We seek a crystal with a Young's modulus of 88.2 GPa, within 20.0 GPa, among 10 crystals with the rock-salt structure. Each candidate is calculated in turn with WC, using Quantum ESPRESSO 7.5.

Previous calculations have determined the mean nearest-neighbour distance of all candidates. The table gives these results.

\begin{tabular}{lr}
\hline
candidate & mean nearest-neighbour distance (Å) \\
\hline
YP & 2.80 \\
PbSe & 3.05 \\
CsCl & 3.46 \\
TiN & 2.11 \\
LaS & 2.91 \\
NbC & 2.23 \\
KCl & 3.13 \\
TaC & 2.22 \\
YSb & 3.06 \\
VC & 2.06 \\
\hline
\end{tabular}

In crystals with the rock-salt structure, the Young's modulus and the mean nearest-neighbour distance have mostly varied in opposite directions in earlier results. The search relies on this tendency when choosing candidates. LaS is calculated first. The result is 112.2 GPa. The result is above the target. Moving to a larger mean nearest-neighbour distance leads to PbSe, whose mean nearest-neighbour distance is 3.05 Å. The calculation gives 76.9 GPa. This crystal is therefore the one sought, and the search ends.